## Finding the biaxial strain in the (0001) plane that gives Zr3Si3N8 (R3) a target band gap

For Zr3Si3N8 (R3), we search for the biaxial strain in the (0001) plane that gives a band gap of 4.02 eV within 0.01 eV, using HSE06@PBE in GPAW. We take the crystal structures from relaxations carried out with PBEsol. A run is possible at -4.5, -3, -1.5 and 0 %, and at no setting in between or beyond.

At 0 %, the first calculation yields 3.86 eV.

A value that is too low at the outermost setting leaves only one direction open. The search therefore tries −3 % next and obtains 4.02 eV.

This value falls within the tolerance of the target, so the search ends here after two runs.